Using OFR2 in VASP 6.6.1, we work through 9 crystals that contain phosphorus, one at a time, in search of a band gap of 1.41 eV within 0.06 eV.

Previous calculations already determine the volume per atom for every candidate, which the table summarises.

| candidate | structure | volume per atom (Å³) |
|---|---|---|
| Mo3PC2 | R32 | 11.7 |
| KMg4As2P | P4/mmm | 24.0 |
| InCdPS | R3m | 25.2 |
| CsMg4As2P | P4/mmm | 25.5 |
| RbMg4As2P | P4/mmm | 24.6 |
| In3BP2N2 | P-4m2 | 16.7 |
| GaP | wurtzite | 20.0 |
| NaMg4As2P | P4/mmm | 22.8 |
| Ga3BP2N2 | P-4m2 | 13.4 |

Among crystals that contain phosphorus, a larger volume per atom mostly goes with a larger band gap, according to earlier results. The search uses this to pick the next candidate.

We begin with Ga3BP2N2, which gives 0.30 eV.

To bring the result up, we take a crystal with a larger volume per atom, namely NaMg4As2P at 22.8 Å³. Its result is 0.85 eV.

The value falls short of the target, so we move to InCdPS, whose volume per atom of 25.2 Å³ is larger. It gives 0.84 eV.

For InCdPS, the result departs from the target despite the rule of thumb. The volume per atom alone does not determine the outcome. We continue with CsMg4As2P, whose volume per atom is larger at 25.5 Å³, because the last result is too low. This yields 1.42 eV.

With this value within the tolerance, the search has found its crystal after four runs.